Which of the crystals of space group I-4m2 has the wanted band gap

Question: which of 8 crystals of space group I-4m2 has a band gap of 1.65 eV, within 0.10 eV? The band gap is calculated with WC in GPAW 26.7.0, one candidate at a time. Geometries were not relaxed here. They were taken from a relaxation with PBEsol.

For every candidate, the mean atomic mass is already known. It is listed below.

| candidate | mean atomic mass (u) |
|---|---|
| TaGe | 126.8 |
| TaAlO4 | 45.3 |
| NbVBi2O8 | 57.5 |
| SiGe | 50.4 |
| MgCd2Se3 | 81.0 |
| MgCd2S3 | 57.6 |
| MgCd2Te3 | 105.3 |
| AlGa2N3 | 34.7 |

For crystals of space group I-4m2, earlier results indicate that the band gap is mostly smaller where the mean atomic mass is higher. The search uses this to decide which candidate to try.

AlGa2N3 is calculated first. It gives 2.49 eV. Too high, so the search moves to a higher mean atomic mass. MgCd2S3 has 57.6 u and gives 1.60 eV. This crystal meets the target. Done.